## Finding the biaxial strain in the (0001) plane that gives Al4SbAs3 (R3m) a set minimum direct gap

The task: find the biaxial strain in the (0001) plane that gives Al4SbAs3 (R3m) a minimum direct gap of 0.697 eV, within 0.006 eV. We calculate with PBE+D3(BJ) in CP2K 2026.2. We can run the calculation only at -2, -1, 0, +1 and +2 %.

The first run, at −1 %, gives 0.819 eV.
Too high. To find the direction we need a second point. At −2 % the result is 0.824 eV.
The value moves away from the target. We go the other way, to 0 %. The result is 0.791 eV.
The last step goes the right way but not far enough. We move on to +2 %. It gives 0.697 eV.
This meets the target of 0.697 eV. The search ends.